The task is to identify which of 8 crystals of space group P4/mmm has a mean nearest-neighbour distance of 2.659 Å, within 0.020 Å. The mean nearest-neighbour distance is calculated with PBEsol in the unnamed plane-wave code, one candidate at a time.

The mean atomic mass of each candidate is already known and is listed below.

\begin{tabular}{lr}
\hline
candidate & mean atomic mass (u) \\
\hline
Ta2AlRu3 & 115 \\
AlTlNi6N2 & 61 \\
Nb2CN & 53 \\
Fe5Co4Ni & 57 \\
Hg3BN3 & 94 \\
VPb2SbO6 & 68 \\
Fe2PtRu & 102 \\
WMoGe4 & 95 \\
\hline
\end{tabular}

In earlier results for crystals of space group P4/mmm, the crystals with a higher mean atomic mass mostly also have a larger mean nearest-neighbour distance. The search makes use of this.

1. For Fe5Co4Ni, the first candidate, the mean nearest-neighbour distance comes out as 2.423 Å.
2. Since the result is too low, the search moves to a higher mean atomic mass. The candidate VPb2SbO6, whose mean atomic mass is 68 u, gives 2.126 Å.
3. Against the expected tendency, VPb2SbO6 gives a value further from the target. This shows that the mean atomic mass alone does not determine the outcome, and the search proceeds. As the result falls short of the target, the next candidate should have a higher mean atomic mass. Ta2AlRu3, at 115 u, is chosen and yields 2.665 Å.

Accordingly, this is the crystal sought, and the search is concluded.